The target was a mean nearest-neighbour distance of 2.954 Å, within 0.002 Å, for Ge2SbAsTe5 (P3m1), to be reached by choosing the biaxial strain in the (0001) plane. The calculations were done with rev-vdW-DF2 in VASP. No runs were possible at settings other than -0.8, 0, +0.8 and +1.6 %.

The search began at 0 %, which gave 2.957 Å.

The last value was too high. The next setting, -0.8 %, was taken from the side indicated by the fact that stretching a crystal usually moves its atoms apart, and the run gave 2.948 Å. No setting met the target. The target of 2.954 Å lay between the results for the neighbouring settings -0.8 % and 0 %, but neither result was within the tolerance. The closest was 0 %, with 2.957 Å. A straight line between the two results reaches the target at about -0.27 %.